The question is at which thickness of a film with (110) faces the mean nearest-neighbour distance of GaP (zinc blende) reaches 2.350 Å, within 0.003 Å. I answered it with MACE-MPA-0 calculations in MACE. The calculations can only be done at 3.8, 7.7, 11.5 and 15.4 Å. Any answer has to come from that set.

At 3.8 Å, the first calculation comes out at 2.311 Å.

That first value was too low, and because it came from the setting at the edge of the range, there's just one direction left to try. 7.7 Å came next and gave 2.349 Å.

That sits within the tolerance of the target, so no further runs are needed. Total: two runs.